# Finding the biaxial strain in the (001) plane that gives SrCl2 (fluorite) a set static permittivity

Target: a static permittivity of 7.13 for SrCl2 (fluorite), within 0.05. Calculations with r2SCAN+D3(BJ)-ATM in the unnamed code search over biaxial strain in the (001) plane. Only the settings -2, -1, 0, +1 and +2 % are available for runs.

The first run, at -1 %, gives 6.88. The value falls short of the target, and the right direction is not yet clear. At 0 %, the result is 7.10. The run at 0 % lands within tolerance: 7.10. Total: two runs.